**Finding the biaxial strain in the (001) plane that gives HfSO (P2_13) a wanted density**

At which biaxial strain in the (001) plane does the density of HfSO (P2_13) reach 8.293 g/cm³, within 0.010 g/cm³? This is answered with PET-MAD-S 1.6+D3(BJ) calculations in UPET. The available settings are -0.75, 0, +0.75 and +1.5 %. Runs at other values are not possible.

At 0 % the result is 8.318 g/cm³.

So far the result is too high. From physics we know that stretching a crystal usually lowers its density. Following that, the next run is at +0.75 %, which gives 8.253 g/cm³. No available setting meets the tolerance. The target 8.293 g/cm³ falls between the results of the neighbouring settings 0 % and +0.75 %. Of these, 0 % comes closest, at 8.318 g/cm³. Drawing a straight line between the two results, the target would be reached at about +0.29 %.